At what pressure does the Poisson's ratio of HfSiO4 (I4_1/amd) reach 0.2964, to within 0.0010? We answer this with PBEsol calculations in Quantum ESPRESSO. Calculations are available only at 0, 3, 6 and 12 GPa, so the answer has to be one of these settings.

The first run, at 6 GPa, gives 0.3091. The value is above the target. With only one point we cannot tell the direction, so we try 12 GPa as well, which gives 0.3206.

From a straight line through the two latest points, the target should lie at roughly -0.6 GPa. A run at 0 GPa, the nearest setting to this, yields 0.2959. We have thus reached 0.2964 within the tolerance, and the search finishes here.